Take ZnSe (wurtzite). We change its pressure until the volume per atom is 22.45 Å³, within 0.06 Å³. The calculations are Stillinger-Weber, done in LAMMPS. The catch is that runs exist for 0, 1, 2, 3 and 4 GPa and for nothing in between.

We start at 3 GPa. The result is 21.79 Å³.

The value came out too low. What we know is that pressure lowers the volume per atom. So 1 GPa is the sensible next step. It gives 22.42 Å³. That is close enough to the target. The search took two runs.